**Which of the crystals of two elements reaches a chosen volume per atom**

Using rev-vdW-DF2 in VASP, we calculate the volume per atom of 12 crystals of two elements one after the other until one reaches 37.76 Å³ within 1.00 Å³.

We know the mean atomic mass of all candidates in advance, as the table below shows.

| candidate | mean atomic mass (u) |
|---|---|
| MoN (P6_3/mmc) | 55.0 |
| CuO (wurtzite) | 39.8 |
| CrSe2 (Fd-3m) | 70.0 |
| BAs (P6_3/mmc) | 42.9 |
| AlSb (R-3m) | 74.4 |
| Ni2Si (P6_3/mmc) | 48.5 |
| SiC (NiAs type) | 20.0 |
| BAs (P-6m2) | 42.9 |
| CoCl3 (P6_3/mcm) | 41.3 |
| SnSe (zinc blende) | 98.8 |
| GeF2 (fluorite) | 36.9 |
| PbI4 (P-43m) | 143.0 |

Earlier results for crystals of two elements show that those with a higher mean atomic mass mostly have a larger volume per atom. This guides the choice of candidates.

For AlSb, our first candidate, the calculation yields 23.66 Å³.

Too low a value calls for a higher mean atomic mass. With 98.8 u, SnSe fits, and its calculation yields 38.11 Å³.

This crystal matches the target 37.76 Å³ and ends the search after two runs.